Picking one of the crystals of space group P3m1 by its maximum zone-centre phonon frequency without LO shift

We look for a maximum zone-centre phonon frequency without LO shift of 619.2 cm⁻¹, within 30.0 cm⁻¹, among 11 crystals of space group P3m1. The maximum zone-centre phonon frequency without LO shift is calculated with r2SCAN+rVV10 in the unnamed plane-wave code, one candidate at a time. First, the mean nearest-neighbour distance of every candidate. Earlier calculations give these values:

| candidate | mean nearest-neighbour distance (Å) |
|---|---|
| ScInGeS | 2.58 |
| W2TeSe3 | 2.57 |
| ScInCS | 2.21 |
| AlInBN3 | 1.75 |
| Ga3InTeSe3 | 2.53 |
| Zn2Cd2SeS3 | 2.41 |
| TiSnSeS3 | 2.52 |
| CdZnS2 | 2.38 |
| ScAlBN3 | 1.76 |
| YAlBN3 | 1.78 |
| GaInSb2 | 2.70 |

We can lean on earlier results for crystals of space group P3m1. In those, crystals with a larger mean nearest-neighbour distance mostly had a lower maximum zone-centre phonon frequency without LO shift. The choice follows this trend.

1. We begin with GaInSb2 and get 210.6 cm⁻¹.
2. We are below the target. So we look for a smaller mean nearest-neighbour distance. ScInCS, at 2.21 Å, gives 628.8 cm⁻¹.

It meets the target within the tolerance. We have found our crystal.